# Search over pressure for a target density of Si2Ge3Sn2C (R3m)

The aim was to find the pressure that brings the density of Si2Ge3Sn2C (R3m) to 4.972 g/cm³, within 0.010 g/cm³. I calculated it with PET-OMat-S in UPET. The answer has to come from runs at 0, 1, 2 and 3 GPa, as I cannot run at any other setting.

My first run was at 0 GPa, and the result is 4.811 g/cm³. So far the value is too low. Since pressure raises the density, I moved to 1 GPa, which gives 4.892 g/cm³. A straight line through the two latest runs points to about 2.0 GPa. The nearest available setting is 2 GPa, where I obtained 4.968 g/cm³. That result lies close enough to the target of 4.972 g/cm³, and the search stops after three runs.

The table below records every run, in the order in which I performed them.

| pressure (GPa) | density (g/cm³) |
|---|---|
| 0 | 4.811 |
| 1 | 4.892 |
| 2 | 4.968 |